Selecting from crystals that contain oxygen by density

The candidates are 9 crystals that contain oxygen. The goal is a density of 5.685 g/cm³, within 0.200 g/cm³. Each candidate is calculated separately with LDA in VASP 6.6.1.

The following table lists the mean atomic mass of the candidates, which is already known.

```
candidate         mean atomic mass (u)
Li2NbVO6 (R-3)                    25.4
Na2H2SeO (Pm)                     23.8
TaNbO4 (Cmmm)                     56.3
In2Si2O7 (C2/m)                   36.2
CdH2O2 (Cm)                       29.3
BaMnSO2 (P4/mmm)                  51.3
InBiSeO2 (I4mm)                   87.0
Hf2SiGeO8 (I-4)                   48.8
HfTiMn2O6 (R3)                    43.2
```

Earlier results for crystals that contain oxygen show that those with a higher mean atomic mass mostly have a higher density. This guides the choice of candidates.

The search begins with Li2NbVO6, which gives a density of 4.420 g/cm³.

This result is too low. The next candidate therefore has a higher mean atomic mass. It is In2Si2O7, with a mean atomic mass of 36.2 u. Its result is 5.105 g/cm³.

From the two latest results, a linear estimate puts the target at a mean atomic mass of 45.3 u. The next candidate is HfTiMn2O6, whose mean atomic mass is 43.2 u. The calculation gives 6.779 g/cm³.

The interval for the wanted mean atomic mass is now bounded by 36.2 u and 43.2 u. This interval follows from the results so far and the search rule. No untried candidate lies inside it, so the search ends here. In total, three runs were made. The nearest value came from In2Si2O7, at 5.105 g/cm³.